### Selecting by mean nearest-neighbour distance from a set of crystals that contain iodine

Problem: among 10 crystals that contain iodine, find one with a mean nearest-neighbour distance within 0.03 Å of 2.76 Å. Method: PBE, in VASP, calculating one candidate after another. For each candidate, the mean atomic mass is known in advance. It is listed here.

| candidate | mean atomic mass (u) |
|---|---|
| Na3SI (Pm-3m) | 45.59 |
| CsCuI3 (P6_3/mmc) | 115.43 |
| CsNaHI (P4mm) | 70.95 |
| Rb2SnPbI6 (P4/mmm) | 125.82 |
| NaPb2Se6I (Fm-3m) | 103.81 |
| CsTlI3 (cubic perovskite) | 143.60 |
| K2InAuI6 (P4/mmm) | 115.14 |
| KNa2SbI6 (P4/m) | 96.82 |
| Li2AlInI6 (Fm-3m) | 91.71 |
| RbIO3 (R3m) | 52.07 |

Earlier calculations on crystals that contain iodine show that the mean nearest-neighbour distance mostly increases with the mean atomic mass. This rule, which we apply only to crystals that contain iodine, guides the choice. The first candidate is Li2AlInI6, and its mean nearest-neighbour distance comes out as 3.11 Å. Too high. We therefore choose RbIO3, whose mean atomic mass is lower (52.07 u), and find 2.09 Å. Drawing a straight line through the last two points, we expect the target near a mean atomic mass of 78.11 u. The closest remaining candidate is CsNaHI, at 70.95 u, which yields 2.72 Å. At this point the search stops without a match. From the results so far and the rule that guided the search, the crystal we want should have a mean atomic mass between 70.95 u and 91.71 u, yet none of the untried candidates falls in that range. The closest result came from CsNaHI, with 2.72 Å.